Suppose we need the maximum zone-centre phonon frequency without LO shift of TiRu (CsCl type) to be 222.6 cm⁻¹, within 0.5 cm⁻¹. We find the pressure that achieves this by calculating with PBE in Quantum ESPRESSO at one setting after another. Keep in mind that the search is limited to the settings 0, 1.5, 3 and 4.5 GPa, because runs can only be carried out at these.

A first run at 0 GPa returns 218.7 cm⁻¹. With the starting setting at one extreme and its result too low, the remaining options all lay in one direction. Following that direction, 3 GPa was run next and gave 226.1 cm⁻¹. Drawing a straight line through the last two results, we expect the target near 1.6 GPa. We take the closest setting we can, 1.5 GPa, and get 222.3 cm⁻¹. This meets the target within the tolerance, and the search stops here. All together, three runs were made.